### Searching crystals that contain tantalum for a given formation energy

The question now is which of 12 crystals that contain tantalum has a formation energy of −2.441 eV/atom, to within 0.100 eV/atom. I calculate the formation energy with PBE in CP2K, one candidate at a time. Each candidate comes with a known mean atomic mass, given in this table.

| candidate | mean atomic mass (u) |
|---|---|
| LiTaO3 (R3c) | 47 |
| HfTi2TaO8 (Pmmm) | 49 |
| Ta3Nb3P2N4 (P1) | 78 |
| Li2TaNbO6 (R3) | 38 |
| Zr5TaC4 (P3m1) | 69 |
| HfTa3As2C2 (P3m1) | 112 |
| Ta6SnPb (Pm-3) | 176 |
| Ca2ScTaO6 (Pmm2) | 40 |
| Sc2TaNbO8 (C2) | 41 |
| Ta3Al3Ru2 (Pmm2) | 103 |
| TaVO4 (P-4m2) | 49 |
| TiTaCrC (P-3m1) | 73 |

Earlier results tell me that, for crystals that contain tantalum, the formation energy mostly follows the mean atomic mass. This guides which candidate I try next.

For Ta3Nb3P2N4, the first candidate, I find −0.846 eV/atom. Too high, then. I move to Ca2ScTaO6, whose mean atomic mass is lower at 40 u, and get −3.135 eV/atom. That is too low, so I turn to a crystal with a higher mean atomic mass: Zr5TaC4, at 69 u. It gives −0.691 eV/atom. Since the value lies above the target, I choose a crystal with a lower mean atomic mass. This is Sc2TaNbO8 (41 u), which gives −3.117 eV/atom. The result is too low. The next candidate should have a higher mean atomic mass, so I take TaVO4, with 49 u, and obtain −2.505 eV/atom. This is close enough to the target of −2.441 eV/atom, so I stop here with this crystal after five runs.